Which of 11 films with (001) faces has an ionisation energy of 6.543 eV, within 0.100 eV? We calculate the ionisation energy for one candidate at a time with PBE0@PBE in GPAW. All structures had been relaxed beforehand with PBEsol.

The following table gives the band gap of the candidates, taken from earlier calculations.

| candidate | crystal structure | film | band gap (eV) |
|---|---|---|---|
| Al2Ge2O7(001) | C2/c | 4.6 Å | 5.87 |
| Zr3Se2O4(001) | – | 8 Å, Se at the surface | 2.57 |
| Ir2SbAsS2(001) | P2_1 | 5.9 Å | 1.63 |
| CaF2(001) | Pnma | 3.5 Å | 10.30 |
| Si3Ge2(001) | C2/m | 16.0 Å, H-capped | 2.16 |
| RbSO2F(001) | P2_1/m | 6.8 Å | 6.86 |
| MgWO4(001) | P2/c | 7.4 Å | 5.34 |
| Zn3SbP5(001) | – | 14 Å, Sb at the surface | 2.62 |
| Li3AgHN(001) | – | 10 Å, Ag at the surface | 2.79 |
| SnF2(001) | P4_12_12 | 10.2 Å | 4.63 |
| AgCl(001) | rock salt | 5.4 Å | 3.59 |

Earlier results for films with (001) faces suggest a rule. Those with a larger band gap mostly show a higher ionisation energy, and this steers the choice.

1. For Si3Ge2(001), the first candidate, the calculation gives 5.344 eV.
2. The value is too low. SnF2(001), with a larger band gap of 4.63 eV, comes next and gives 6.595 eV.

With this result the target of 6.543 eV is met, and the search among the crystals is complete.